At which biaxial strain in the (110) plane does the density of Ba2CaWO6 (I4/m) come to 7.021 g/cm³, within 0.020 g/cm³? This was determined from PET-OMAD-S calculations performed in UPET. Runs are available at -4.5, -3, -1.5 and 0 % and at no other settings.

We began at 0 %, which yielded 6.750 g/cm³.

The current result was too low, and given that stretching a crystal usually lowers its density, the appropriate next setting was -3 %. This run returned 7.034 g/cm³.

The result is within the tolerance, and no further runs were needed. In total the search took two runs.

Interpolating between the runs, exactly 7.021 g/cm³ would be reached at about -2.86 %.